# Selection of a crystal by minimum direct gap from crystals with the cubic perovskite structure

This search looked for a minimum direct gap of 2.8 eV, within 0.4 eV, among 17 crystals with the cubic perovskite structure. The minimum direct gap was computed candidate by candidate with G0W0@PBEsol in VASP. The crystal structures had been relaxed with PBEsol before these calculations. Each candidate's mean atomic mass was available in advance and is tabulated here.

```json
[
  {"candidate": "CsPbBr3", "mean atomic mass (u)": 116.0},
  {"candidate": "CaZrO3", "mean atomic mass (u)": 35.9},
  {"candidate": "BaSnO3", "mean atomic mass (u)": 60.8},
  {"candidate": "BaTiO3", "mean atomic mass (u)": 46.6},
  {"candidate": "TiGeO3", "mean atomic mass (u)": 33.7},
  {"candidate": "KMgF3", "mean atomic mass (u)": 24.1},
  {"candidate": "KCaF3", "mean atomic mass (u)": 27.2},
  {"candidate": "RbMgF3", "mean atomic mass (u)": 33.4},
  {"candidate": "KNbO3", "mean atomic mass (u)": 36.0},
  {"candidate": "SnPbO3", "mean atomic mass (u)": 74.8},
  {"candidate": "CaSnO3", "mean atomic mass (u)": 41.4},
  {"candidate": "LaScO3", "mean atomic mass (u)": 46.4},
  {"candidate": "LaAlO3", "mean atomic mass (u)": 42.8},
  {"candidate": "CaTiO3", "mean atomic mass (u)": 27.2},
  {"candidate": "LiSrH3", "mean atomic mass (u)": 19.5},
  {"candidate": "BaLiH3", "mean atomic mass (u)": 29.5},
  {"candidate": "CsMgF3", "mean atomic mass (u)": 42.8}
]
```

The search drew on earlier results for crystals with the cubic perovskite structure, in which a higher mean atomic mass mostly coincided with a smaller minimum direct gap.

The search began with RbMgF3, which gave 11.4 eV. The result lay above the target. The next candidate, CsPbBr3, had a higher mean atomic mass (116.0 u) and gave 2.5 eV. This was the crystal sought, and the search for 2.8 eV ended after two runs.